Among 12 calcium-doped crystals, the one with a maximum gap near the Fermi level of 4.51 eV, within 0.10 eV, was sought by calculating one candidate after another with r2SCAN in the unnamed code. Earlier calculations give the distance to the site's neighbours of every candidate, and these values are collected in the following table.

| candidate | crystal structure | defect | mean distance to neighbours (Å) |
|---|---|---|---|
| ZrO2 | P4_2/nmc | Ca-doped, cell of 48 atoms | 2.286 |
| LiC | Immm | Ca-doped, −1% biaxial strain in the (001) plane, cell of 64 atoms | 2.531 |
| YScInN3 | P3m1 | Ca-doped, cell of 36 atoms | 2.424 |
| Hf3N4 | I-43d | Ca-doped, cell of 28 atoms | 2.429 |
| Mg2Ge | antifluorite | Ca-doped, cell of 24 atoms | 2.842 |
| CdS | zinc blende | Ca-doped, cell of 32 atoms | 2.687 |
| Sr2NiTeO6 | I4/m | Ca-doped, cell of 50 atoms | 2.631 |
| ZnS | P6_3mc | Ca-doped, cell of 32 atoms | 2.601 |
| MgSe | wurtzite | Ca-doped, cell of 36 atoms | 2.791 |
| BaY2O4 | spinel | Ca-doped, cell of 56 atoms | 2.320 |
| ScTaO4 | P2/c | Ca-doped, cell of 24 atoms | 2.292 |
| SnS | Pnma | Ca-doped, cell of 32 atoms | 2.797 |

The choice of candidates was guided by a trend seen earlier for calcium-doped crystals: where the distance to the site's neighbours is larger, the maximum gap near the Fermi level is mostly smaller.

The search begins with Ca-doped Sr2NiTeO6, which gives a maximum gap near the Fermi level of 1.83 eV. Since the result lies below the target, the next candidate has a smaller distance to the site's neighbours. It is Ca-doped ZrO2, at 2.286 Å, and it gives 4.55 eV. This crystal meets the target within the tolerance and ends the search.